Searching among crystals of four elements for a given bulk modulus

Which of 13 crystals of four elements has a bulk modulus of 59.1 GPa, within 10.0 GPa? To find out, the bulk modulus is calculated with PET-OMat-S in UPET for one candidate at a time.

Values of the volume per atom, known from earlier calculations, are available for all candidates and are gathered below.

```
candidate    structure  volume per atom (Å³)
AlGaIn10N12      I-42m                 15.19
GaInAsP            R3m                 25.13
ZrHfCrN3          P3m1                 10.80
ScVB2O6            R-3                  9.85
KTiAsCl2         P-6m2                 28.29
TaNbWC3           P3m1                 11.05
Al2Ga2AsP3        Amm2                 21.53
LaFeAs2O6          R3m                 17.32
AlFe2Co4Ge      P4/nmm                 11.67
Cr2WMoN4            Cm                  9.23
Cu2B2Te3S           C2                 19.74
AlGaB2N4            Pm                  8.58
FeCo2NiB4           Pm                  7.83
```

Previous results for crystals of four elements indicate that a larger volume per atom mostly comes with a lower bulk modulus. Candidates are chosen with this in mind. We begin with Cu2B2Te3S, which gives 76.5 GPa. Above the target as it is, this result calls for a crystal with a larger volume per atom. The choice falls on GaInAsP, with 25.13 Å³, which gives 58.4 GPa. Here the target of 59.1 GPa is met, and the crystal in question has been found after two runs.